# Crystals of three elements screened for a target maximum zone-centre phonon frequency without LO shift

Target: maximum zone-centre phonon frequency without LO shift of 322 cm⁻¹, within 10 cm⁻¹, among 8 crystals of three elements. Method HSE06, program unnamed, one candidate per run. For reference, the mean nearest-neighbour distance of each candidate, known from previous calculations, is tabulated here.

| candidate | structure | mean nearest-neighbour distance (Å) |
|---|---|---|
| AlCo2Ge2 | P-3m1 | 2.357 |
| Hf2TaC3 | I4/mmm | 2.250 |
| Pt4SiGe | P4/mmm | 2.473 |
| CuInS2 | I-42d | 2.378 |
| Hf2NbN | Cmmm | 2.193 |
| Al2CuPt3 | P4/mmm | 2.608 |
| Al2In3P5 | R3m | 2.448 |
| Al3NiAg2 | P4/mmm | 2.645 |

Earlier results for crystals of three elements show that those with a larger mean nearest-neighbour distance mostly have a lower maximum zone-centre phonon frequency without LO shift. This trend, which holds for crystals of three elements, was used to guide the choice.

The first candidate is Al2In3P5. Its maximum zone-centre phonon frequency without LO shift comes out as 452 cm⁻¹. Above target, hence a candidate with a larger mean nearest-neighbour distance: Al2CuPt3 (mean nearest-neighbour distance 2.608 Å) gives 320 cm⁻¹. The crystal sought is therefore this one. No further candidates were examined.